This search looks for the pressure at which the volume per atom of BaTiO3 (Amm2) equals 13.19 Å³, to within 0.05 Å³. All runs are done with MACE-MPA-0 in MACE. The search is limited to the settings 0, 2.5, 5 and 10 GPa, since runs are possible there and nowhere else.

Starting at 10 GPa, the calculation gives 12.50 Å³.

So far the result is too low. It is known that pressure lowers the volume per atom. This points to 2.5 GPa as the next setting, which gives 13.17 Å³. This result is close enough to the target, so no further run is needed.